# Search among crystals of space group Pm-3m that contain selenium for a target effective hole mass

Using VASP and r2SCAN, the effective hole mass is calculated for candidates from a set of 8 crystals of space group Pm-3m that contain selenium, one at a time, until a value within 0.01 mₑ of 0.16 mₑ is found. Values of band gap for all candidates are available from earlier calculations and are given in the table.

```
candidate  band gap (eV)
Sr4SeS3              2.8
CaMg3Se4             2.1
Mg4SeO3              4.1
Sr3GeSe4             1.2
Sr3CaSe4             2.6
Ca3MgSe4             1.8
K3SeF                2.9
Sr4Se3S              2.7
```

In earlier results for crystals of space group Pm-3m that contain selenium, crystals with a larger band gap mostly also had a larger effective hole mass, and this is used to direct the search.

1. The search begins with Sr4Se3S, which gives 0.48 mₑ.
2. Since the value exceeds the target, the search moves to a smaller band gap. Sr3GeSe4, at 1.2 eV, gives 0.16 mₑ.

The result agrees with the target of 0.16 mₑ within the tolerance. This crystal is therefore the one sought, found after two runs.